### Search over biaxial strain in the (001) plane for a wanted density of TiSi2 (Fddd)

At which biaxial strain in the (001) plane does the density of TiSi2 (Fddd) reach 3.98 g/cm³ within 0.02 g/cm³? Determined by calculations with PBE in the unnamed code. Calculations can be run at -2.4, -1.2, 0, +1.2 and +2.4 % and at no other settings.

Run 1 at 0 %: 4.06 g/cm³. The result is too high, and stretching a crystal usually lowers its density. The search therefore continues with +1.2 %, giving 3.98 g/cm³. The search is complete after two runs, as this result lies within tolerance.